Goal: one of 13 gallium-doped crystals that contain nitrogen with a substitution energy of 3.06 eV, within 0.20 eV. Candidates are calculated singly with r2SCAN in VASP 6.6.1. The distance to the site's neighbours of each candidate is known from earlier calculations and is listed below.

```
candidate,crystal structure,defect,mean distance to neighbours (Å)
YSc2InN4,Pmmm,"Ga-doped, cell of 32 atoms",2.23
Mg2AlIN2,I-4m2,"Ga-doped, cell of 30 atoms",2.00
Ge2SiN4,R3m,"Ga-doped, cell of 28 atoms",1.93
BaSi6N8O,Imm2,"Ga-doped, cell of 32 atoms",1.86
Al2InN3,P3m1,"Ga-doped, cell of 36 atoms",2.00
Si3Ge2SnN8,C2,"Ga-doped, cell of 28 atoms",1.91
AlIn3PN3,P3m1,"Ga-doped, cell of 32 atoms",2.01
SiGe2Sn3N8,Imm2,"Ga-doped, cell of 28 atoms",2.11
Sc3InN4,C2/m,"Ga-doped, cell of 32 atoms",2.22
HfN,rock salt,"Ga-doped, cell of 32 atoms",2.17
CaCN2,R-3m,"Ga-doped, cell of 32 atoms",1.72
Si3Sn3N8,P-6,"Ga-doped, cell of 28 atoms",1.92
Zn3Si2GeN6,P31m,"Ga-doped, cell of 36 atoms",1.98
```

The choice follows what earlier results show for gallium-doped crystals that contain nitrogen, namely that the substitution energy tends to fall as the distance to the site's neighbours rises. My first run is for Ga-doped Al2InN3, and the result is 1.90 eV. Too low, so I move to a smaller distance to the site's neighbours and pick Ga-doped Si3Ge2SnN8 (1.91 Å). The result is 3.16 eV. This crystal meets the target, and I end the search.